The goal is a volume per atom of 23.0 Å³ for Al4In3As4P3 (R3m), with a tolerance of 0.1 Å³, and the setting we vary is the pressure. Each run is a GFN1-xTB calculation in tblite. We can only run the calculation at a fixed set of settings, namely 0, 1.5, 3 and 4.5 GPa.

At 0 GPa, the first calculation comes out at 23.5 Å³. The value so far is too high. We know that pressure lowers the volume per atom, so the next setting should lie on the side that corrects this. That points to 3 GPa, which gives 22.5 Å³. If we draw a straight line through the last two runs, it reaches the target at about 1.5 GPa. The nearest setting we can use is 1.5 GPa, and that gives 23.0 Å³. This result is within the tolerance, which ends the search.